This search looks for the share of Li replaced by Ag at which the volume per atom of Li2PdH2 (I4/mmm) equals 10.770 Å³, to within 0.090 Å³. All runs are done with PET-MAD-S 1.6 in UPET 0.3.1. The available settings are 0, 25, 50, 75 and 100 %, and no others can be run.

The first setting is 75 %, and it gives 11.173 Å³.
The result is too high, but a single run does not show the direction. The next run, at 50 %, gives 10.778 Å³.
This is within the tolerance, and the search ends after two runs.